The aim is to find the biaxial strain in the (100) plane at which the volume per atom of CaClF (P4/nmm) equals 17.7 Å³ to within 0.1 Å³. Calculations were performed with PET-MAD-S 1.6 in UPET. Calculations are available only at 0, +1.2, +2.4 and +3.6 %.

A first run was made at 0 %. It gives 17.2 Å³. It is known that stretching a crystal usually gives it more volume. As the value so far is too low, the next run used +2.4 % and yielded 17.7 Å³. This is within the tolerance, and the search ends after two runs.